For Ba2YTaO6 (P4/mmm), the task is to find the strain along [110] under uniaxial stress at which the transverse strain comes to 0.38 %, give or take 0.04 %. The runs were done with PBEsol in VASP 6.6.1. Since the calculations can only be done at -2, -1, +1 and +2 %, the question really comes down to which of these settings gets closest.

The first run, at +2 %, gives -0.36 %.

The current result is too low, and a crystal that is stretched in one direction usually shrinks across it. Putting those two together, the next setting to try was -1 %. It gave 0.20 %.

From the last two runs, a linear estimate gives about -2.0 %. Taking the nearest available setting, -2 %, the result is 0.39 %.

That is close enough to 0.38 %, so no further runs were needed.

The table below collects all of these runs, in the sequence in which they were carried out.

| strain (%) | transverse strain (%) |
|---|---|
| 2 | -0.36 |
| -1 | 0.20 |
| -2 | 0.39 |